Selecting a crystal from crystals of two elements by its mean nearest-neighbour distance

The aim is to find, among 12 crystals of two elements, a crystal with a mean nearest-neighbour distance of 2.2111 Å, accepted within 0.0500 Å. Each candidate is calculated separately with CHGNet 0.3.0, using the chgnet package.

For all candidates, the mean atomic mass is available before the search begins. The values are as follows.

| candidate | structure | mean atomic mass (u) |
|---|---|---|
| TaAs | I4_1md | 128 |
| SiC | wurtzite | 20 |
| Si3N4 | Fd-3m | 20 |
| RhSn | NiAs type | 111 |
| ZnSe | wurtzite | 72 |
| TiNi | CsCl type | 53 |
| CsI | CsCl type | 130 |
| ZnO | rock salt | 41 |
| YZn | CsCl type | 77 |
| FeSb2 | Pnnm | 100 |
| SnC | P6_3mc | 65 |
| BaSi2 | CdI2 type | 64 |

Among crystals of two elements, a higher mean atomic mass has mostly gone with a larger mean nearest-neighbour distance in earlier results. This trend guides the choice of candidates.

For the first candidate, TaAs, the calculation gives 2.6278 Å.

Since the value is too high, a candidate with a lower mean atomic mass is chosen next. This is RhSn, whose mean atomic mass is 111 u, and its result is 2.7054 Å.

The calculation for RhSn did not follow the rule of thumb and moved away from the target. This means the mean atomic mass does not account for everything, and further candidates are tried. Because the value is too high, the search turns to ZnSe, which has a lower mean atomic mass (72 u). The calculation gives 2.4849 Å.

To bring the value down, the next candidate should have a lower mean atomic mass. The choice is BaSi2, at 64 u, which gives 2.7382 Å.

The result for BaSi2 moved away from the target, against the rule of thumb, so the mean atomic mass is not all that decides the outcome. The search continues. To bring the value down, the next candidate should have a lower mean atomic mass. The choice is SiC, at 20 u, which gives 1.8918 Å.

From the last two points, a straight line predicts a mean atomic mass of roughly 37 u. The nearest remaining crystal is ZnO, with 41 u. It yields 2.1654 Å.

The search is complete after six runs, because this crystal matches the target within the tolerance.